# Crystals of the NiAs type: search for a crystal with the required Debye temperature

Calculations with PET-OMAD-S in UPET 0.3.1 were run one candidate at a time to find which of 10 crystals of the NiAs type gives a Debye temperature of 243.78 K within 10.00 K. The mean atomic mass was known for each candidate in advance:

```
candidate,mean atomic mass (u)
AlAs,51.0
AlSb,74.4
AlP,29.0
CdS,72.2
ScSe,62.0
InP,72.9
TiO,31.9
TiAs,61.4
PtBi,202.0
ScTe,86.3
```

For crystals of the NiAs type, earlier results indicated that the Debye temperature was mostly lower where the mean atomic mass was higher. The search made use of this.

AlP was calculated first. Its Debye temperature came out at 478.79 K.

Too high. The next candidate, ScTe, had a higher mean atomic mass (86.3 u) and gave 242.30 K.

ScTe gave 242.30 K and met the target. The search was closed after two runs.